Search over share of Si replaced by Ge for a set lattice parameter c in SnSiO4 (P2)

Runs with PBE in VASP are used to pin down the share of Si replaced by Ge at which the lattice parameter c of SnSiO4 (P2) equals 9.48 Å, to within 0.01 Å. The set-up allows 0, 33.3, 66.7 and 100 % only, so any answer has to come from one of these.

At 33.3 % the calculation returns 9.45 Å.

The value is below the target. With only one point the direction is unknown, so we try 100 %, which gives 9.37 Å.

The last two runs, joined by a straight line, point to roughly 8 %. Running at 0 %, the nearest available, gives 9.48 Å.

This meets the target of 9.48 Å to within the tolerance, and the search ends.